Worked example: tuning the density of Mg (hcp) through the share of Mg replaced by Zn

The task in this exercise is to find the share of Mg replaced by Zn that brings the density of Mg (hcp) to 1.83 g/cm³, to within 0.20 g/cm³, using PBE as implemented in the unnamed code. Calculations are available only at the following settings: 0, 12.5, 50, 75 and 100 %.

At 12.5 %, the first result is 2.26 g/cm³. Because the result is too high and one run gives no direction, we add a run at 0 %, which yields 1.76 g/cm³. Since this result is within the tolerance of the target, no further run is needed. For exactly 1.83 g/cm³, interpolation between the runs gives about 1.8 %.